**Finding the biaxial strain in the (100) plane that gives MgTaNbO6 (P-42_1m) a desired band gap**

We ask at which biaxial strain in the (100) plane the band gap of MgTaNbO6 (P-42_1m) reaches 2.86 eV, within 0.01 eV, and answer this with r2SCAN calculations in the unnamed plane-wave code. The geometries used throughout were relaxed beforehand with PBEsol, a different method from the one used for the properties. Runs are available at -3, -1.5, 0, +1.5 and +3 % and at no other settings.

Beginning at -1.5 %, we find 2.89 eV. This is too high, and a single run does not tell us which way to go, so we made a second run at -3 %. It gives 2.97 eV. We had moved the wrong way, so the next run was placed at +1.5 %, on the other side. The result is 2.81 eV. A straight line through the last two runs reaches the target at about +0.1 %. The nearest available setting is 0 %, which gives 2.86 eV. This is within the tolerance of the target value, so the search ends here after four runs.